### Search over biaxial strain in the (001) plane for a target density in TiO2 (I4_1/amd)

Search log for TiO2 (I4_1/amd): which biaxial strain in the (001) plane gives a density of 3.851 g/cm³, with a tolerance of 0.006 g/cm³? Each point is a Buckingham calculation in LAMMPS 22 Jul 2025. We can run at -1.5, -0.75, 0, +0.75 and +1.5 %, with nothing in between.

At +0.75 %, the first calculation returns 3.869 g/cm³. Current result is too high, and stretching a crystal usually lowers its density. That points to +1.5 %, which comes out at 3.837 g/cm³. Search ends without a match. The target of 3.851 g/cm³ lies between the results for +0.75 % and +1.5 %, which are neighbouring settings, but neither is within tolerance. Closest is +1.5 % at 3.837 g/cm³. A straight line between the two results reaches the target at about +1.17 %.